Finding the biaxial strain in the (110) plane that gives SrLaGaO4 (I4mm) a target density

We want the biaxial strain in the (110) plane at which SrLaGaO4 (I4mm) has a density of 6.42 g/cm³, to within 0.01 g/cm³. The runs use PBE+D3 in VASP. The available settings are -1.5, -0.75, 0, +0.75 and +1.5 %. There are no runs at any other setting.

We start at 0 %. That gives 6.36 g/cm³.

We know that stretching a crystal usually lowers its density. With the current value too low, that points to -0.75 %, and the run there gives 6.42 g/cm³. That is close enough to 6.42 g/cm³, within the tolerance, so the search ends after two runs.